### Matching a set value of volume per atom in a screen of crystals of three elements

Among 9 crystals of three elements, one with a volume per atom of 16.06 Å³, within 0.30 Å³, was sought. The volume per atom was calculated for one candidate at a time with VASP at the LDA level. The mean atomic mass was available for every candidate in advance and is tabulated below.

| candidate | mean atomic mass (u) |
|---|---|
| Ag2AuSn (Heusler) | 132.85 |
| NaInO2 (R-3m) | 42.45 |
| EuTiO3 (I4/mcm) | 49.56 |
| GaInP2 (P-4m2) | 61.62 |
| ZrBeSi (P6_3/mmc) | 42.77 |
| Si4GeC5 (R3m) | 24.50 |
| In3CoNi2 (Cmmm) | 86.80 |
| LiAsSe2 (Cm) | 59.95 |
| NiRuSi (half-Heusler) | 62.62 |

The selection is guided by earlier results for crystals of three elements, in which a higher mean atomic mass mostly went with a larger volume per atom.

1. The search was started with Ag2AuSn. Its volume per atom was found to be 17.90 Å³.
2. The value exceeds the target. Accordingly, In3CoNi2, whose mean atomic mass is lower at 86.80 u, was calculated next and yielded 16.21 Å³.

This crystal is therefore the one that was sought, and the search is ended.